Finding the biaxial strain in the (0001) plane that gives TaWSe2S2 (P3m1) a target density

We want the density of TaWSe2S2 (P3m1) to come to 8.33 g/cm³, give or take 0.01 g/cm³, and we look for the biaxial strain in the (0001) plane that does this. Each run is a PBE+D3(BJ) calculation in VASP 6.6.1. Only -0.5, 0, +0.5 and +1 % can be chosen as settings for a run.

We start at 0 % and obtain 8.41 g/cm³.
The current value is too high, and since stretching a crystal usually lowers its density, we choose +1 % for the next run. It yields 8.26 g/cm³.
A linear estimate from the last two runs puts the target near +0.53 %. We run at +0.5 %, the closest available setting, and get 8.33 g/cm³.
That is within the tolerance, and the search ends here.